The task is to find, among 9 crystals of space group R-3m, a crystal with a minimum direct gap of 2.129 eV, give or take 0.060 eV. We compute the candidates one by one with r2SCAN+rVV10 in VASP 6.6.1. Geometries were taken from an earlier relaxation with HSE06+D3. For all candidates, the mean atomic mass is known in advance:

```
candidate  mean atomic mass (u)
GaS                       50.89
HfSe2                    112.14
Bi2Te2S                  141.04
Sc2Te2S                   75.43
As2Te2S                   87.42
CS14                      30.72
Sb2Te3                   125.26
La2Te2S                  113.02
P2Te2S                    69.84
```

Earlier results show a trend for crystals of space group R-3m. A higher mean atomic mass usually comes with a smaller minimum direct gap. We choose candidates with this in mind.

The first candidate is As2Te2S. Its minimum direct gap comes out as 0.803 eV.

That falls short. A lower mean atomic mass should help, so we take CS14 with 30.72 u. It yields 2.931 eV.

A straight line through the last two results puts the target at a mean atomic mass of about 52.09 u. Of the remaining crystals, GaS comes nearest (50.89 u). It gives 2.115 eV.

This crystal fits, and the search is done after three runs.